The aim was to find which of 14 crystals that contain oxygen had a band gap of 2.12 eV, within 0.10 eV. The band gap was calculated with PBE in Quantum ESPRESSO 7.5 for one candidate at a time. The table below gives the formation energy of every candidate, as known from previous calculations.

<table>
<tr><th>candidate</th><th>structure</th><th>formation energy (eV/atom)</th></tr>
<tr><td>Na2ReMoO6</td><td>R-3</td><td>−1.869</td></tr>
<tr><td>Zr3HfO8</td><td>P-42m</td><td>−3.421</td></tr>
<tr><td>Ag2PbO2</td><td>C2/c</td><td>−0.538</td></tr>
<tr><td>HfTiPb2O6</td><td>R3m</td><td>−2.391</td></tr>
<tr><td>NbAgWO6</td><td>R3</td><td>−1.967</td></tr>
<tr><td>Na2NbSbO6</td><td>R3</td><td>−1.986</td></tr>
<tr><td>NbV2RuO8</td><td>C2/m</td><td>−2.117</td></tr>
<tr><td>Hg2Os2O7</td><td>Fd-3m</td><td>−0.741</td></tr>
<tr><td>MgCd2GeO4</td><td>Amm2</td><td>−1.296</td></tr>
<tr><td>BaTiAl2O6</td><td>Imm2</td><td>−2.732</td></tr>
<tr><td>YMg2PO6</td><td>Cc</td><td>−2.534</td></tr>
<tr><td>CaTiRuPbO6</td><td>I-4</td><td>−2.034</td></tr>
<tr><td>Mg10ZnCdO12</td><td>P-1</td><td>−2.403</td></tr>
<tr><td>CdFeO2</td><td>Pmmm</td><td>−0.765</td></tr>
</table>

Among crystals that contain oxygen, a higher formation energy had been found mostly to go with a smaller band gap in earlier results. The search made use of this trend.

The search began with NbV2RuO8, which gave a band gap of 0.00 eV.

To raise the result, a candidate with a lower formation energy was selected, namely Zr3HfO8 (−3.421 eV/atom). It gave 4.15 eV.

A linear estimate based on the last two results gave a formation energy of about −2.783 eV/atom. The candidate BaTiAl2O6, with −2.732 eV/atom, was closest and resulted in 2.11 eV.

The value agreed with the target of 2.12 eV, so this crystal was taken as the one sought.